We have 11 crystals that contain cobalt. We want one whose density is 7.7 g/cm³, give or take 0.3 g/cm³. The density comes from r2SCAN calculations in VASP, one crystal after another. For every candidate, we already know the mean atomic mass:

| candidate | mean atomic mass (u) |
|---|---|
| FeCo2Pt (Heusler) | 92.20 |
| Li7Mn4CoO12 (C2) | 21.64 |
| Be3CoO4 (I-42m) | 18.75 |
| CoNi2Pd3Si3 (I-4m2) | 64.43 |
| CoGe (C2/m) | 65.78 |
| Co4NiSi10 (Immm) | 38.35 |
| TiCo2Ir (P4/mmm) | 89.49 |
| V2MnGaCo4 (I4mm) | 57.78 |
| HfAlCo2 (P4/mmm) | 80.83 |
| Lu2Co5RuB4 (Cmmm) | 65.74 |
| CoNiSiGe (Pmm2) | 54.59 |

Earlier results for crystals that contain cobalt show that a higher mean atomic mass mostly goes with a higher density. This guides the choice. The first candidate is Be3CoO4. Its density comes out at 3.9 g/cm³. Too low. We move to a higher mean atomic mass and pick CoNiSiGe, whose mean atomic mass is 54.59 u. This gives 7.6 g/cm³. The result is within the tolerance of the target. We have found the crystal.